Goal for Cs2PtC2 (P-3m1): find the share of Cs replaced by K that gives a volume per atom of 30.4 Å³, to within 0.3 Å³. Runs are done in CP2K at the PBE level. We can set up runs at 0, 25, 50, 75 and 100 % and at no other setting.

First run at 75 %: 26.4 Å³.

Too low so far, and one run does not show which way to go. A second run at 100 % gives 24.6 Å³.

The last two runs, joined by a straight line, put the target near 19 %. Next is 25 %, the nearest available, with 29.3 Å³.

On a linear estimate the target lies at about 7 %. The closest setting that can be run is 0 %: 30.5 Å³.

Close enough to 30.4 Å³. Stopped after four runs.